The task is to determine the biaxial strain in the (0001) plane that brings the mean nearest-neighbour distance of Sn2SeS3 (R-3m) to 2.604 Å ± 0.001 Å, by calculations with PBEsol in the unnamed code. Only the settings -2.4, -1.2, 0, +1.2 and +2.4 % can be computed.

The first run, at 0 %, gives 2.597 Å.

It is established that stretching a crystal usually moves its atoms apart. With the value so far too low, the search continues at +1.2 %. The result is 2.601 Å.

By a linear estimate from the two most recent runs, the target lies at about +2.1 %. At +2.4 %, the nearest available setting, the result is 2.605 Å.

The search ends here, after three runs. The result is within the tolerance.

The following table summarises each run in turn, from first to last.

| strain (%) | mean nearest-neighbour distance (Å) |
|---|---|
| 0 | 2.597 |
| 1.2 | 2.601 |
| 2.4 | 2.605 |